Search over pressure for a chosen volume per atom of CaO (rock salt)

Goal: a volume per atom of 13.115 Å³ for CaO (rock salt), within 0.050 Å³, by adjusting the pressure. All runs use PBE+D3(BJ) in SIESTA. Calculations can be run at 0, 3, 6 and 9 GPa, but not at values in between or beyond these.

Starting at 0 GPa, I get 13.785 Å³. At this point the result was too high. It is known that pressure lowers the volume per atom, so the next run used 6 GPa and gave 13.142 Å³. The value is within the tolerance, which completes the search in two runs.